**The maximum zone-centre phonon frequency without LO shift of crystals that contain cerium: locating a match**

Which of 12 crystals that contain cerium has a maximum zone-centre phonon frequency without LO shift of 409.94 cm⁻¹, within 20.00 cm⁻¹? We calculate the maximum zone-centre phonon frequency without LO shift one candidate at a time with PET-OMat-S in UPET.

Earlier calculations give the bulk modulus of each candidate, as the following table lists.

```json
[
  {"candidate": "CeFeIrP2", "structure": "I-4m2", "bulk modulus (GPa)": 99},
  {"candidate": "CeMg", "structure": "CsCl type", "bulk modulus (GPa)": 28},
  {"candidate": "CeFeRu", "structure": "Imma", "bulk modulus (GPa)": 111},
  {"candidate": "Ce2Pt3Ru3B4", "structure": "P6/mmm", "bulk modulus (GPa)": 206},
  {"candidate": "LaCeAl2Si2", "structure": "Imm2", "bulk modulus (GPa)": 76},
  {"candidate": "CeYCo6B4", "structure": "P6/mmm", "bulk modulus (GPa)": 200},
  {"candidate": "CeYCo4Si4", "structure": "C2/m", "bulk modulus (GPa)": 139},
  {"candidate": "Ba2CeCrS6", "structure": "P4/mmm", "bulk modulus (GPa)": 52},
  {"candidate": "LiCeBi", "structure": "half-Heusler", "bulk modulus (GPa)": 47},
  {"candidate": "LaCeB8C4", "structure": "I4/mmm", "bulk modulus (GPa)": 220},
  {"candidate": "CeY", "structure": "R-3m", "bulk modulus (GPa)": 33},
  {"candidate": "CeO2", "structure": "fluorite", "bulk modulus (GPa)": 174}
]
```

Earlier results for crystals that contain cerium show that those with a higher bulk modulus mostly have a higher maximum zone-centre phonon frequency without LO shift. We use this to guide the choice.

We start with CeFeRu, which gives 264.38 cm⁻¹. Since the value is too low, we choose CeYCo4Si4, with a higher bulk modulus of 139 GPa, and obtain 388.45 cm⁻¹. That is too low, so we take a crystal with a higher bulk modulus: CeO2, with 174 GPa. It gives 416.01 cm⁻¹. With this the target 409.94 cm⁻¹ is reached, and this crystal is our answer. The search uses three runs.